## Searching crystals of two elements for a wanted value of effective hole mass

Using HSE06+D3 in VASP, we calculated the effective hole mass of one candidate at a time, looking among 11 crystals of two elements for a value of 0.408 mₑ within 0.100 mₑ. Before the search, we gathered the minimum direct gap of each candidate from earlier calculations:

```
candidate          minimum direct gap (eV)
CS14 (R-3m)                            3.8
HgS (P3_221)                           2.6
GaS (R-3m)                             2.7
HgI (I4/mmm)                           2.8
HgF (I4/mmm)                           3.7
WS2 (R3m)                              2.4
SiS2 (CdI2 type)                       2.9
Bi2Te3 (R3m)                           0.7
SiSe2 (CdI2 type)                      1.9
HgS (Pnma)                             3.2
HgSe (Pnma)                            2.3
```

For crystals of two elements, earlier results indicated that a larger minimum direct gap mostly went with a larger effective hole mass. We used this to choose among the candidates.

The search started with HgS (Pnma). Its effective hole mass was 0.782 mₑ.

Since the last result was too high, a candidate with a smaller minimum direct gap was taken. For SiS2 (2.9 eV), 0.457 mₑ was obtained.

This crystal met the target within the tolerance, and the search ended after two runs.